Picking a crystal by its minimum direct gap from crystals that contain phosphorus

The goal is a minimum direct gap of 4.88 eV, to within 0.20 eV, among 9 crystals that contain phosphorus. Candidates are calculated one after another with PBE+D3(BJ) in SIESTA.

For every candidate, the formation energy is already available from previous calculations and is listed below.

```
candidate,structure,formation energy (eV/atom)
AlIn7P8,P-42m,-0.2355
Ga2SbP,P-4m2,-0.1888
Al7SbAs2P4,Cm,-0.4540
Al8As3P5,Pm,-0.5179
SiP2O7,P6_3/m,-2.1349
Al2In3As3P2,R3m,-0.2796
Mg2PCl,R3m,-0.8711
AlInP2,F-43m,-0.3568
SiP2O7,P2_1/c,-2.1139
```

Among crystals that contain phosphorus, a higher formation energy has mostly gone with a smaller minimum direct gap in earlier results, and the search uses this.

Starting with Ga2SbP, the minimum direct gap comes out at 0.18 eV. Too low, so next comes a crystal with a lower formation energy: SiP2O7 (P2_1/c), at −2.1139 eV/atom. It gives 4.82 eV. That is the crystal sought. Search complete after two runs.